What strain along [001] under uniaxial stress brings the density of Al5Ni2CuRu2 (P2/m) to a target value

Which strain along [001] under uniaxial stress brings the density of Al5Ni2CuRu2 (P2/m) to 6.841 g/cm³, give or take 0.006 g/cm³? The calculations below, done with PBEsol in VASP 6.6.1, settle it. Keep in mind that calculations could only be done for -2.4, -1.2, 0, +1.2 and +2.4 %.

At −2.4 %, the first calculation comes out at 6.902 g/cm³. The value so far is too high. Since stretching a crystal usually lowers its density, the next setting to try is 0 %, which gave 6.841 g/cm³. Close enough: the result is within tolerance, and two runs were needed in total.